For MnGaCo2 (Heusler), the pressure is sought at which the mean nearest-neighbour distance comes to 2.467 Å, within 0.002 Å. Each run is a calculation with PBE in GPAW. The set of settings at which calculations were possible is limited to 0, 4, 8 and 12 GPa.

The search begins at 0 GPa, where the value obtained is 2.482 Å.

At this stage the result is too high. It is known that pressure usually brings the atoms closer together, and the search therefore moves to 8 GPa. This setting gives 2.451 Å.

A straight line through the preceding two runs meets the target at approximately 3.9 GPa. Since 4 GPa is the nearest setting available, the calculation is made there, giving 2.466 Å.

This lies within the tolerance around the target of 2.467 Å, and the search ends after three runs.